We search for the share of Si replaced by Ge that brings the longitudinal speed of sound of Mg2Si (antifluorite) to 6.234 km/s, with a tolerance of 0.070 km/s. Each run uses PBEsol in VASP. Only the settings 0, 25, 50 and 75 % are available for runs.

We start at 0 % and obtain 7.694 km/s.

The first result, taken at an end of the range, was too high. This leaves only one direction open. Running with 50 % gives 6.627 km/s.

Fitting a straight line to the last two results puts the target near 68 %. The run at 75 %, the nearest setting, gives 6.258 km/s.

This falls within the tolerance. The search is complete after three runs.